Finding the strain along [11-20] under uniaxial stress at which TiVN2 (R-3m) reaches a target uniaxial stress

The task is to tune the strain along [11-20] under uniaxial stress for TiVN2 (R-3m) until its uniaxial stress is -5.2 GPa, give or take 1.0 GPa. Each run is a PBEsol calculation in VASP. Only -2.4, -1.2, +1.2 and +2.4 % can be used as settings.

First run: +2.4 %. Result: 10.3 GPa. The value so far is too high. Since more stretching needs more tensile stress, the next setting is +1.2 %. It gives 5.4 GPa. From the last two runs, a linear estimate gives about -1.4 %. The closest setting we can use is -1.2 %. This gives -5.7 GPa. The result lies within the tolerance, so the search is over.